Among 9 crystals that contain zinc, one with a maximum zone-centre phonon frequency without LO shift of 289 cm⁻¹ (within 9 cm⁻¹) is sought. Candidates are calculated one after the other with PET-MAD-S 1.6 in UPET. Values of mean nearest-neighbour distance known from earlier calculations are listed below for each candidate:

```json
[
  {"candidate": "MgZn2CdS4 (Pm)", "mean nearest-neighbour distance (Å)": 2.37},
  {"candidate": "Sr2ZnP2 (I4/mmm)", "mean nearest-neighbour distance (Å)": 2.53},
  {"candidate": "Ti4ZnGeC2 (P-6m2)", "mean nearest-neighbour distance (Å)": 2.27},
  {"candidate": "Mg2Zn3HgTe6 (P3m1)", "mean nearest-neighbour distance (Å)": 2.70},
  {"candidate": "ZnPbTe2 (P-4m2)", "mean nearest-neighbour distance (Å)": 2.80},
  {"candidate": "ZnGaAgSe3 (Cm)", "mean nearest-neighbour distance (Å)": 2.45},
  {"candidate": "VZn2Al (P4/mmm)", "mean nearest-neighbour distance (Å)": 2.65},
  {"candidate": "Zn3Pb2Te4Se (Imm2)", "mean nearest-neighbour distance (Å)": 2.75},
  {"candidate": "ZnCdAsI (R3m)", "mean nearest-neighbour distance (Å)": 2.53}
]
```

Since earlier results for crystals that contain zinc show that a lower maximum zone-centre phonon frequency without LO shift is mostly found together with a larger mean nearest-neighbour distance, the candidates were chosen accordingly.

The search begins with ZnPbTe2. Its maximum zone-centre phonon frequency without LO shift comes out as 159 cm⁻¹. Too low a value is obtained, so the search moves to a smaller mean nearest-neighbour distance. VZn2Al, at 2.65 Å, gives 350 cm⁻¹. A linear estimate from the last two results places the target near a mean nearest-neighbour distance of 2.70 Å. The closest remaining candidate is Mg2Zn3HgTe6, at 2.70 Å, which gives 291 cm⁻¹. The result lies within tolerance, so this is the crystal being searched for.